Finding the pressure that gives ZnTe (wurtzite) the wanted mean nearest-neighbour distance

For ZnTe (wurtzite), I'm looking for the pressure that gives a mean nearest-neighbour distance of 2.51 Å ± 0.01 Å, using LDA in GPAW 26.7.0. Calculations were possible at 0, 2, 4 and 6 GPa, and at no other settings.

At 0 GPa the result is 2.59 Å.

Pressure usually brings the atoms closer together. Given that the value is too high, 4 GPa is the sensible next setting, and it gives 2.53 Å.

The last two runs, joined by a straight line, hit the target at roughly 5.3 GPa. 6 GPa is the nearest setting I can use, and it gives 2.51 Å.

With 2.51 Å at 6 GPa, the target is met. The search took three runs in all.